### Selecting from crystals that contain selenium by shear modulus

Which of 11 crystals that contain selenium has a shear modulus of 16.4 GPa, within 1.0 GPa? We calculate the shear modulus for one candidate at a time, with PET-MAD-S 1.6+D3(BJ) in UPET 0.3.1. Here is the formation energy of each candidate, as known from earlier calculations.

```
candidate     structure  formation energy (eV/atom)
Ga2In2TeSe3          Pm                       -0.59
Sb4TeSeS2I4          Pm                       -0.48
W2MoSe2S4            Cm                       -0.91
ZnHgSeS             R3m                       -0.55
Sb2SeSI2         Pmn2_1                       -0.51
Be3CdSeS3          P3m1                       -1.01
GaSe              P-6m2                       -0.69
Y4As2Se3          P-6m2                       -1.70
Bi2TeSeS            R3m                       -0.43
MgZnSe2           P-6m2                       -1.02
Ga3In3Te2Se4         Cm                       -0.59
```

Earlier data on crystals that contain selenium show a trend. Those with a higher formation energy mostly have a lower shear modulus. We let this trend guide the search. Sb2SeSI2 goes first. It gives 11.1 GPa. Too low. GaSe has a lower formation energy, -0.69 eV/atom. Its result is 19.5 GPa. Too high. Ga2In2TeSe3 has a higher formation energy, -0.59 eV/atom. Its result is 15.9 GPa. This is within the tolerance of the target, and the search stops after three runs.